This brief records a search for the biaxial strain in the (010) plane that brings the volume per atom of ZrTi2PdSi4 (Pm) to 15.472 Å³, to within 0.010 Å³, using PBEsol as implemented in Quantum ESPRESSO. Calculations are available only at the following settings: 0, +0.5, +1 and +1.5 %.

At 0 %, the initial calculation yields 15.234 Å³.

At this stage the result is too low. It is known that stretching a crystal usually gives it more volume. The search therefore moves to +0.5 %, where the value is 15.316 Å³.

The straight line through the previous two results meets the target at about +1.45 %. Taking the nearest available setting, +1.5 %, the value obtained is 15.478 Å³.

The value is sufficiently close to the target of 15.472 Å³, and the search is complete after three runs.